Calculations in UPET with PET-OMAD-S are used here. They should find the biaxial strain in the (0001) plane at which MgCo6Ge6 (P6/mmm) reaches a strain normal to the plane of −0.7 %, within 0.1 %. For this search, the available settings are -3, -1.5, +1.5 and +3 %. Values in between cannot be calculated.

The search begins at −1.5 %, with a result of 0.7 %. We know that a crystal that is stretched in a plane usually gets thinner across it. The current value is too high. This points to +3 % as the next setting. The result is −1.3 %.

A straight line through the last two runs reaches the target near +1.6 %. The closest available setting is +1.5 %. It gives −0.6 %. That is close enough to −0.7 %. The search stops after three runs.